### Search over share of Zn replaced by Ag for a prescribed volume per atom of Zn (Cmcm)

The aim here is to find the share of Zn replaced by Ag for which Zn (Cmcm) has a volume per atom of 16.607 Å³, to within 0.100 Å³. Calculations were carried out with UPET at the PET-MAD-S 1.6 level. Runs are available at 25, 50, 75 and 100 % and at no other settings.

The first run, at 25 %, gives 14.943 Å³. An undershoot at the very first run, which used the outermost setting, leaves a single direction open. Moving one step in that direction, to 75 %, gives 16.553 Å³. This meets the target of 16.607 Å³: at 75 %, the value is 16.553 Å³. In total, two runs were required.